I wanted to find the pressure at which the minimum direct gap of BaMgSe2 (R-3m) reaches 2.19 eV, within 0.02 eV, using PBE calculations in Quantum ESPRESSO. I can only run calculations at the following settings: 0, 2, 4 and 6 GPa.

I began with a run at 0 GPa, which gave 1.92 eV. I started at the end of the available range and got a value that was too low. That leaves only the settings on one side, and I continued with 2 GPa, which gave 2.07 eV. From a straight line through the last two runs I expected the target near 3.6 GPa. The run at 4 GPa, the nearest setting, gave 2.19 eV. The result lies within the tolerance of the target, so no further runs are needed.